We search among 12 crystals of space group R3m that contain platinum for one with a density of states near the Fermi level of 0.81 states/eV per atom within 0.03 states/eV per atom, computing one candidate at a time with PBE in the unnamed plane-wave code. We take the volume per atom of each candidate from earlier calculations and collect it in the table below.

```
candidate   volume per atom (Å³)
CrCd2FePt2                  20.0
Ni2Pd2Pt3                   14.4
CrCd2NiPt2                  19.6
SrZnGaPt                    23.2
LaZnGaPt                    21.9
CaZnGaPt                    21.2
VCrCd2Pt2                   20.2
Co3Cu2Pt3                   13.3
Fe2Co3Pt3                   13.3
Co3Ni2Pt3                   13.1
MnCrCd2Pt2                  20.6
BaZnGaPt                    25.0
```

Among crystals of space group R3m that contain platinum, a larger volume per atom has mostly gone together with a lower density of states near the Fermi level in earlier results, and the search makes use of this. Candidate one is Fe2Co3Pt3, which yields 1.04 states/eV per atom. The result lies above the target. We move to a larger volume per atom and choose Ni2Pd2Pt3 (14.4 Å³), which yields 1.61 states/eV per atom. Against the rule of thumb, Ni2Pd2Pt3 takes us further from the target, so the volume per atom alone does not decide. The search goes on. To lower the result, we pick BaZnGaPt, whose volume per atom is larger at 25.0 Å³. The calculation gives 0.52 states/eV per atom. A straight line through the last two results puts the target at a volume per atom of about 22.2 Å³. Among the remaining candidates LaZnGaPt comes nearest (21.9 Å³), and it gives 0.64 states/eV per atom. The result lies below the target. We move to a smaller volume per atom and choose CrCd2FePt2 (20.0 Å³), which yields 0.79 states/eV per atom. With its value inside the tolerance around the target of 0.81 states/eV per atom, this crystal completes the search after five runs.